Screening crystals of space group R3m that contain nitrogen for a desired density

Which of 17 crystals of space group R3m that contain nitrogen has a density of 5.1 g/cm³, within a tolerance of 0.3 g/cm³? To answer this, the density of individual candidates is calculated in turn with PET-OMAD-S in UPET 0.3.1. The mean atomic mass of each candidate is already known and is listed in the following table.

```
candidate    mean atomic mass (u)
In4As3N                      87.3
TiTaCN                       63.7
B5As2P2N                     28.0
KCNO                         20.3
TiVCN                        31.2
YSc2GaN4                     38.1
YScN2                        40.5
TiNbCN                       41.7
Al2In2As3N                   65.3
ScAlN2                       25.0
Zr3Ta2Nb2N7                  65.7
Sc3AlInN5                    34.7
NbWCN                        75.7
Sc2AlIn2N5                   41.7
Zr2Hf2N3                     83.1
TiMoCN                       42.5
ZrTiCN                       41.3
```

Among crystals of space group R3m that contain nitrogen, a higher mean atomic mass has generally been found to accompany a higher density in earlier results. The selection of candidates is guided accordingly.

Starting with ScAlN2, the calculated density is 3.4 g/cm³. Since the result falls short of the target, the next candidate is chosen with a higher mean atomic mass. This is YSc2GaN4, with a mean atomic mass of 38.1 u, and its calculation yields 5.5 g/cm³. The straight line defined by the last two results reaches the target at a mean atomic mass of approximately 35.6 u. The next calculation is therefore made for Sc3AlInN5, whose mean atomic mass of 34.7 u is closest, and gives 5.3 g/cm³. As this value is within the tolerance of the target, the search is concluded, and this crystal is the one sought.